## Finding the biaxial strain in its plane that gives MoSeS (single layer) the wanted minimum direct gap

At which biaxial strain in its plane does the minimum direct gap of MoSeS (single layer) reach 1.51 eV, within 0.02 eV? We answer this with calculations using r2SCAN in GPAW 26.7.0. Only the settings -2, -1, 0, +1 and +2 % can be used for the runs, so we have to pick from this list.

The first run, at −1 %, gives 1.69 eV. The result is too high, but a single run does not show which way to move. A second run at +1 % gives 1.50 eV. Good, that lies within the tolerance of the target value. The search ends here.